Searching crystals of space group C2/m that contain nitrogen for a target effective electron mass

Among 11 crystals of space group C2/m that contain nitrogen, we are looking for an effective electron mass of 0.352 mₑ, within 0.009 mₑ, calculating one candidate after another with LDA in CP2K. Before these calculations, we relaxed all structures with PBEsol. Earlier calculations already give the minimum direct gap of each candidate, listed below.

```
candidate	minimum direct gap (eV)
YSc3Al2N6	0.350
Sc4AlInN6	1.566
Sc2InN3	1.223
Sc3Al2InN6	0.717
Y2Sc2InN5	1.180
YSc2Al3N6	1.673
Sc3In2N5	1.404
Sc4GaInN6	1.463
Sc2Al2InN5	1.906
Y5InN6	1.018
Sc2GaN3	1.045
```

For crystals of space group C2/m that contain nitrogen, past results suggest that a larger effective electron mass usually comes with a larger minimum direct gap. We pick candidates with that in mind.

The first candidate is Sc3Al2InN6, and it gives 0.254 mₑ. That is too low, so we moved to a crystal with a larger minimum direct gap: Y2Sc2InN5, at 1.180 eV. It gives 0.354 mₑ. This crystal meets the target of 0.352 mₑ, which completes the search.